This search covers 11 crystals of three elements, and the aim is a minimum direct gap of 1.0 eV within 0.1 eV. Candidates are calculated one by one with rev-vdW-DF2 in VASP. Structures used here come from an earlier relaxation with rVV10.

Already known for all candidates, the mean atomic mass is listed below.

\begin{tabular}{lr}
\hline
candidate & mean atomic mass (u) \\
\hline
W2MoS6 (Cm) & 72.89 \\
GeSnS2 (Pmc2\_1) & 63.86 \\
Sc2PbTe4 (R-3m) & 115.36 \\
WMo3O12 (Pm) & 41.48 \\
H9C11O (P-1) & 7.49 \\
AlB2Sb3 (Amm2) & 68.98 \\
Mo3Te5Se (R3) & 111.65 \\
Sc2GeTe4 (R-3m) & 96.13 \\
Sc2SnTe4 (R-3m) & 102.72 \\
AlB2N3 (Amm2) & 15.10 \\
SnPb3O4 (I4mm) & 100.54 \\
\hline
\end{tabular}

The choice draws on earlier results for crystals of three elements: those with a higher mean atomic mass mostly show a smaller minimum direct gap. The search opens with WMo3O12, which gives 2.3 eV. With the result too high, Mo3Te5Se is chosen for its higher mean atomic mass of 111.65 u. It yields 0.3 eV. From a linear estimate through the last two results, the target lies near a mean atomic mass of 87.09 u. The closest remaining candidate is Sc2GeTe4, at 96.13 u, which gives 1.0 eV. That value lies close enough to 1.0 eV, and this crystal ends the search after three runs.